# Density of crystals of space group C222: search for a target value

Calculations with PBEsol in GPAW were made, one candidate at a time, to find which of 9 crystals of space group C222 had a density of 8.689 g/cm³ within 0.200 g/cm³. The candidates, with their mean atomic mass as already known:

```
candidate,mean atomic mass (u)
Ge2BiSb3Se8,97
Zr2HfGeO8,47
Zn2CdTe3,104
Ti3MoSi8,39
Al2B4PN5,17
Ga3AsP2,58
HfTa2Ge6,108
SrCa3Si8,36
AlIn2As3,80
```

The choice was guided by earlier results for crystals of space group C222, in which a higher mean atomic mass mostly went with a higher density.

The calculation for Ti3MoSi8, taken first, gave 4.703 g/cm³.

Being too low, the result pointed to a higher mean atomic mass. Ge2BiSb3Se8 (97 u) was calculated next and gave 6.224 g/cm³.

Too low, so the search moved to a higher mean atomic mass, choosing HfTa2Ge6 at 108 u. It gave 11.089 g/cm³.

From the last two results, a linear estimate placed the target near a mean atomic mass of 103 u. The candidate closest to this, Zn2CdTe3 with 104 u, gave 6.511 g/cm³.

Across four runs, the best result was 6.511 g/cm³, obtained for Zn2CdTe3. The results and the rule guiding the search indicated that the wanted crystal should have a mean atomic mass between 104 u and 108 u. Since no untried candidate lay in that range, the search was ended there.